Tuning the mean nearest-neighbour distance of Li3N (P6/mmm) by biaxial strain in the (0001) plane

The mean nearest-neighbour distance of Li3N (P6/mmm) should come to 2.0253 Å, within 0.0010 Å. I search over the biaxial strain in the (0001) plane, with r2SCAN in the unnamed code. Only -1, 0, +1 and +2 % can be computed, so I stay with those.

I start at 0 %. It gives 2.0060 Å. Current result: too low. Because stretching a crystal usually moves its atoms apart, the next setting is +2 %. It gives 2.0251 Å. That is within the tolerance, so I stop here.